The task is to pick from 12 crystals of space group R3m the one whose maximum zone-centre phonon frequency without LO shift is 223 cm⁻¹, to within 20 cm⁻¹. Each candidate in turn is calculated with PET-OMat-S, using UPET.

Each candidate's bulk modulus, taken from earlier calculations:

| candidate | bulk modulus (GPa) |
|---|---|
| LuFeCoO4 | 150 |
| ScAlP2 | 67 |
| Ta2GaC | 191 |
| Zn7Te5Se2 | 45 |
| Ga7Sb4P3 | 53 |
| GeSnSeS | 34 |
| SrTiNi2Bi2 | 61 |
| AgPd3Sn | 100 |
| Si5Ge3Sn3C5 | 102 |
| Mg4Hg4Se3S5 | 48 |
| Ga4InP5 | 71 |
| Al5Sb2As2P | 60 |

In crystals of space group R3m, a higher bulk modulus tends to come with a higher maximum zone-centre phonon frequency without LO shift. Earlier results show this, and it steers the next pick.

Starting with Ta2GaC, we obtain 657 cm⁻¹. The result exceeds the target, so a lower bulk modulus is needed. Ga4InP5 has 71 GPa and gives 372 cm⁻¹. This lies above the target. We move to a lower bulk modulus and pick GeSnSeS (34 GPa). It gives 223 cm⁻¹. The target was 223 cm⁻¹, and this crystal meets it. We stop after three runs.